GeSn3O8 (C2/m): the share of Sn replaced by Ti is sought at which the lattice parameter b equals 6.18 Å within 0.02 Å. Runs use MACE-MPA-0 in MACE. The available settings are limited to 0, 33.3, 66.7 and 100 %.

At 66.7 % the result is 6.08 Å. Too low. With one run the direction is unknown, so a second run is made at 33.3 %: 6.19 Å. The target was 6.18 Å. This result is within tolerance, and the search stops here. The interpolated setting for exactly 6.18 Å is about 36.3 %.